The task was to set the thickness of a film with (001) faces so that Na2S (Pnma) had a band gap of 2.888 eV, within 0.008 eV. Calculations with HSE06@PBE in GPAW 26.7.0 answered it. A prior relaxation with PBEsol supplied the crystal structures. The answer had to come from runs at 4.2, 8.3, 12.5 and 16.6 Å. Those were the only settings allowed.

A first run at 16.6 Å came out at 2.906 eV. The first run had used the setting at one end of the range. Its result was too high. Only settings on one side were left. The next was 8.3 Å. It gave 2.835 eV.

The runs at 8.3 Å and 16.6 Å bracketed the target. The next run was at 12.5 Å, in between. It gave 2.887 eV. That fell within the tolerance. No further run was needed.